Target: an effective hole mass of 2.790 mₑ for Ba3AsPO8 (R3m), within 0.009 mₑ. Setting: strain along [0001] under uniaxial stress. Method: r2SCAN in VASP. Calculations are available only at 0, +1.5, +3 and +4.5 %.

A first run at 0 % yields 2.718 mₑ. The search began at an end of the available settings. That result falls short of the target. The next candidate is +1.5 %, on the only side left. It yields 2.785 mₑ. This is within the tolerance of the target, so the search stops.